We now ask at which biaxial strain in the (0001) plane the net spin moment per atom of TiCrCN (R3m) reaches 0.449 μB, to within 0.009 μB, and we answer this with calculations using PBEsol in SIESTA. Here the choice is limited: a run can be performed at -2, -1, 0, +1 and +2 %, and at no other setting.

At 0 %, the first calculation gives a value of 0.416 μB. That lies below the target. With only one run we do not yet know which way to move, so we add a run at +2 %, which yields 0.472 μB. Fitting a straight line to the last two points, we expect the target at about +1.2 %, so the next run is at +1 %, the nearest available setting. It yields 0.450 μB. This meets the target of 0.449 μB within the tolerance, which brings the search to an end.

The table below collects all of the runs just described, listed in the order in which they were carried out.

| strain (%) | net moment per atom (μB) |
|---|---|
| 0 | 0.416 |
| 2 | 0.472 |
| 1 | 0.450 |